Adjustment of the density of LiCoO2 (P6_3mc) by variation of the biaxial strain in the (0001) plane

Sought is the biaxial strain in the (0001) plane at which LiCoO2 (P6_3mc) has a density of 5.211 g/cm³ (within 0.009 g/cm³). Calculations with PBEsol in VASP are used for this. The runs are restricted to -2.25, -1.5, -0.75 and 0 %.

A first run at 0 % gives 5.098 g/cm³.
It is known that stretching a crystal usually lowers its density. With the current value too low, the search was therefore moved to -1.5 %, which gave 5.211 g/cm³.
The target of 5.211 g/cm³ is met at -1.5 %, with 5.211 g/cm³. Two runs were needed.